Biaxial strain in the (001) plane as a control on the mean nearest-neighbour distance of SrCaHf2O6 (I-42m)

The target is a mean nearest-neighbour distance of 2.1273 Å for SrCaHf2O6 (I-42m), within 0.0010 Å. We calculate with LDA in the unnamed plane-wave code to locate the biaxial strain in the (001) plane that gives it. Runs are available at -3.6, -2.4, -1.2 and 0 % and at no other setting.

At 0 %, the first calculation yields 2.1356 Å. With the value too high, the study turns to the side that the physics favours, because stretching a crystal usually moves its atoms apart. It runs -1.2 % and obtains 2.1272 Å.

This falls inside the tolerance, and no further run is needed. Interpolating between the runs, we expect exactly 2.1273 Å at about -1.19 %.